Using VASP with PBEsol, we search for the biaxial strain in the (100) plane at which the volume per atom of Co4NiCu5 (Cm) equals 10.738 Å³, allowing 0.020 Å³. Runs can be performed at -1.2, 0, +1.2 and +2.4 %, but not at any intermediate setting.

The first calculation, at 0 %, yields 10.866 Å³.

The result so far is too high. Since stretching a crystal usually gives it more volume, we move to −1.2 %, which gives 10.728 Å³. This lies within the tolerance, which completes the search.